# Crystals that contain gallium: crystal with a given minimum direct gap

Task: among 9 crystals that contain gallium, find one with a minimum direct gap of 1.225 eV (tolerance 0.060 eV). Method: vdW-DF-cx, in Quantum ESPRESSO 7.5, one candidate per run. Structural relaxation was done separately, with PBE.

Already available for all candidates is the mean atomic mass:

| candidate | mean atomic mass (u) |
|---|---|
| YGaN2 (Cm) | 47 |
| AlGaSb2N4 (Pm) | 50 |
| AlGaIn2N4 (P3m1) | 48 |
| GaInN2 (P3m1) | 53 |
| AlGa3P4 (R3m) | 45 |
| GaCuAsCl (I2_12_12_1) | 61 |
| AlGaIn2N4 (Pm) | 48 |
| GaN (wurtzite) | 42 |
| GaAlN2 (Cm) | 31 |

Trend for crystals that contain gallium from earlier results: higher mean atomic mass, mostly smaller minimum direct gap. The candidates are chosen accordingly.

Starting with GaAlN2, the minimum direct gap comes out as 2.723 eV. Too high. Next candidate, higher in mean atomic mass: AlGa3P4 (45 u), with 1.557 eV. Above the target, so the choice moves to a higher mean atomic mass. AlGaIn2N4 (P3m1) (48 u) gives 0.372 eV. The last two results, joined by a straight line, place the target near a mean atomic mass of 46 u. YGaN2, with 47 u, comes nearest and gives 1.221 eV. The target is 1.225 eV, and this crystal meets it. Total: four runs.